Screening crystals of space group Pm by transverse speed of sound

We have 13 crystals of space group Pm and want the one whose transverse speed of sound is 3.5 km/s, give or take 0.1 km/s. Using PET-OMat-S in UPET 0.3.1, we compute the transverse speed of sound candidate by candidate.

The mean atomic mass is already known for every candidate, as listed below.

```
candidate     mean atomic mass (u)
Mn3PdIrMo3                   93.91
AlGa5SbAs5                   72.66
Cd3HgSe2S2                   94.99
Ta2WMoP4                     95.70
Mn3Fe2Ni4Pt3                 91.38
Ti3CrCN3                     31.20
CoRh                         80.92
Si7Pb                        50.47
Mn2Fe3Ni4Pt3                 91.45
B4PN3                        14.53
Co6NiPd                      64.84
Al2Ga4As3P3                  54.21
Mn3CoB4                      33.37
```

The choice is guided by earlier results for crystals of space group Pm, in which those with a higher mean atomic mass mostly have a lower transverse speed of sound.

The first candidate is Mn3Fe2Ni4Pt3, and its transverse speed of sound comes out as 2.9 km/s. Below the target, so we choose CoRh, whose mean atomic mass of 80.92 u is lower, and obtain 3.2 km/s. The last two results, joined by a straight line, suggest a mean atomic mass of about 70.46 u. Nearest among the rest is AlGa5SbAs5 with 72.66 u, and it comes out at 2.7 km/s. Contrary to the tendency, the result for AlGa5SbAs5 moves away from the target. Other factors besides the mean atomic mass matter, and we go on. Since the result is below the target, we pick Co6NiPd, with a lower mean atomic mass of 64.84 u. Result: 3.1 km/s. Going by a straight line through the last two points, a mean atomic mass of about 57.02 u should hit the target. The nearest candidate left is Al2Ga4As3P3 (54.21 u), giving 3.3 km/s. A linear estimate from the last two results points to a mean atomic mass of roughly 43.58 u. The closest remaining candidate is Si7Pb, at 50.47 u, which gives 3.5 km/s. This crystal meets the target, and we stop after six runs.